Goal: a maximum zone-centre phonon frequency without LO shift of 173 cm⁻¹ (within 1 cm⁻¹) for CdSe (zinc blende), reached by changing the biaxial strain in the (111) plane. Calculations were done with PBE+D4 in CP2K. Only the settings -1.5, -0.75, 0, +0.75 and +1.5 % were available for the runs.

Starting at 0 %, we obtained 169 cm⁻¹. Because the value was too low and one run gave no direction, we made a second run at −1.5 %. It came out at 175 cm⁻¹. The last two runs, joined by a straight line, pointed to about −1.00 %. The next run was at −0.75 %, the nearest available setting, and gave 172 cm⁻¹. With that, the target was met and the search was closed.